## Search for the pressure that gives Ge2BiSb3Te8 (Cm) a target lattice parameter c

The search concerns Ge2BiSb3Te8 (Cm): which pressure gives a lattice parameter c of 7.5320 Å, within 0.0100 Å? It is carried out with rev-vdW-DF2 in CP2K. Runs can be performed at the following settings only: 0, 1, 2, 3 and 4 GPa.

The search begins at 0 GPa, which gives 7.5949 Å. So far the result is too high. It is known that pressure usually shortens the lattice parameters. The next setting was therefore 2 GPa, which gave 7.4796 Å.

A linear estimate from the last two runs puts the target near 1.1 GPa. The closest setting available is 1 GPa, which gives 7.5294 Å. This result lies within the tolerance, so no further runs are needed. Total: three runs.